## Determination of the biaxial strain in the (001) plane at which SrTi2PbO6 (P4/mmm) attains a specified strain normal to the plane

Calculations with r2SCAN, carried out in VASP 6.6.1, were used to determine the biaxial strain in the (001) plane at which the strain normal to the plane of SrTi2PbO6 (P4/mmm) equals -1.3 % within 0.1 %. Calculations are available only at the following settings: -2, -1, +1 and +2 %.

A first calculation at +1 % gives -0.7 %.
As a crystal that is stretched in a plane usually gets thinner across it, and the value obtained so far was too high, the search continued with +2 %. The result was -1.3 %.
The search is complete. The setting +2 % gives -1.3 %, within the tolerance.